Here is the question. Which of these 10 films that contain bismuth has an ionisation energy of 4.51 eV, within 0.03 eV? We calculate the ionisation energy one candidate at a time, with PBEsol in GPAW. The structures were relaxed beforehand. That was done with PBE.

First, the known values. Earlier calculations give each candidate's band gap, as listed here.

| candidate | crystal structure | film | band gap (eV) |
|---|---|---|---|
| BiSb(11-20) | – | 9 Å, Sb at the surface | 0.19 |
| In2BiSb(110) | – | 9 Å, Bi at the surface | 0.50 |
| NaBiSeS(11-20) | R3m | 8.3 Å | 1.69 |
| AlBiO3(11-20) | R3c | 8.1 Å | 2.77 |
| Bi2SO2(101) | I4/mmm | 11.1 Å | 1.63 |
| NaBiSe2(001) | Fd-3m | 15.1 Å | 1.31 |
| Ge2BiSbTe5(010) | Cm | 6.2 Å | 0.82 |
| Bi2SeO2(101) | I4/mmm | 7.5 Å | 1.58 |
| AlGaBiSb(11-20) | R3m | 9.0 Å | 0.57 |
| Bi2Sb2Te3Se3(010) | Cm | 4.2 Å | 1.54 |

Among films that contain bismuth, earlier results link the two properties. A larger band gap mostly comes with a higher ionisation energy. That guides the next choice.

We start with Bi2SeO2(101). The result is 4.60 eV. Above target. We go to NaBiSe2(001), with its smaller band gap of 1.31 eV, and get 4.92 eV. That is a step back. NaBiSe2(001) moved away from the target, against the trend. So the band gap alone does not decide it. The next candidate, BiSb(11-20), has a smaller band gap of 0.19 eV, since the last result was too high. It gives 4.27 eV. Use the last two results for a linear estimate. It gives a band gap near 0.60 eV. The best match left is AlGaBiSb(11-20), at 0.57 eV, which gives 4.49 eV. That result falls inside the tolerance. The search ends here with this crystal, after four runs.